The question was at which biaxial strain in the (001) plane the mean nearest-neighbour distance of LaYO3 (C2/m) would be 2.284 Å, with a tolerance of 0.001 Å. It was answered by runs with r2SCAN in VASP 6.6.1. Calculations could be carried out only at -3, -2, -1 and 0 %.

The search began at 0 %, where the calculation gave 2.301 Å. The result up to this point was too high. Because stretching a crystal usually moves its atoms apart, the setting was changed to -2 %. This gave 2.290 Å. A straight line through the last two runs reached the target at about -3.1 %. The nearest available setting, -3 %, gave 2.284 Å. This was within the tolerance, and the search ended.